At which biaxial strain in its plane does the minimum direct gap of WMoTeS3 (single layer) come to 1.179 eV, within 0.010 eV? This is determined with LDA (VWN) in FLEUR. All calculations were performed on structures relaxed with r2SCAN. Calculations are available for 0, +0.8, +1.6 and +3.2 % only.

Starting at 0 %, a value of 1.405 eV is obtained.
Since the value at the extreme setting was already too high, the search is limited to the settings on one side. +0.8 % is tried next and gives 1.360 eV.
The target is estimated at about +4.02 % by a straight line through the last two points. A run at +3.2 %, the nearest available setting, gives 1.172 eV.
This is within the tolerance, and the search is ended.